Selection of a crystal by minimum direct gap from crystals of space group R-3c

Target: a minimum direct gap of 2.36 eV, within 0.07 eV, among 9 crystals of space group R-3c. Each candidate is calculated in turn with LDA in GPAW.

Earlier calculations give the volume per atom of each candidate, listed below.

| candidate | volume per atom (Å³) |
|---|---|
| LuBS3 | 19.8 |
| AlH3 | 7.7 |
| YScO3 | 11.8 |
| Al2S3 | 16.8 |
| CdCS3 | 18.7 |
| CdSe3C | 21.8 |
| Ga2S3 | 17.7 |
| MgGeO3 | 10.5 |
| AlInO3 | 9.7 |

The choice is guided by earlier results for crystals of space group R-3c: where the volume per atom is larger, the minimum direct gap is mostly smaller.

1. AlH3 comes first and gives 2.55 eV.
2. The result is too high. Next is AlInO3, whose volume per atom is larger (9.7 Å³), giving 2.34 eV.

The result meets the target of 2.36 eV within tolerance, and the search ends with this crystal after two runs.